Calculations with PBE in CP2K 2026.2 were used to find the strain along [111] under uniaxial stress that brings the mean nearest-neighbour distance of CoN (zinc blende) to 1.832 Å within 0.002 Å. The computed settings are restricted to -3.6, -2.4, -1.2 and 0 %.

The search starts at 0 %, with a result of 1.844 Å.

The value obtained so far is too high, and stretching a crystal usually moves its atoms apart. The search therefore moved to -1.2 %, where the result is 1.833 Å.

With this result inside the tolerance, the search is complete. It required two runs.